Among 12 silicon-doped crystals, we looked for a substitution energy of 1.93 eV, within 0.30 eV. The substitution energy was computed with PBEsol in Quantum ESPRESSO for one candidate at a time.

The table below lists the change in volume per atom of each candidate from earlier calculations.

```
candidate  crystal structure                      defect  change in volume (%)
Li2AlGaO4               C2/m  Si-doped, cell of 32 atoms                 1.023
SnP                rock salt  Si-doped, cell of 32 atoms                −0.005
BaZrP2O8               P-3m1  Si-doped, cell of 36 atoms                 0.485
GeO2                P4_12_12  Si-doped, cell of 24 atoms                −0.344
Tl3AsS3                  R3m  Si-doped, cell of 28 atoms                −0.185
MgGeAs2                I-42d  Si-doped, cell of 32 atoms                −0.656
AlGaInP3                Imm2  Si-doped, cell of 30 atoms                 0.548
Y2Sc3N5                 Immm  Si-doped, cell of 30 atoms                 4.070
Ga3AlN4                P-43m  Si-doped, cell of 32 atoms                −0.112
B4PN3                     Cm  Si-doped, cell of 40 atoms                 5.406
In3As2P                 P3m1  Si-doped, cell of 24 atoms                 0.267
SrLaGaO4                I4mm  Si-doped, cell of 35 atoms                −2.039
```

The choice of candidates followed a trend from earlier results for silicon-doped crystals. In these, the change in volume per atom and the substitution energy mostly rise together.

1. Si-doped In3As2P was calculated first. It gives 1.48 eV.
2. The result falls short of the target. Si-doped AlGaInP3, with its larger change in volume per atom of 0.548 %, gives 2.15 eV.

The result lies within the tolerance. This crystal is the one sought for a target of 1.93 eV, found after two runs.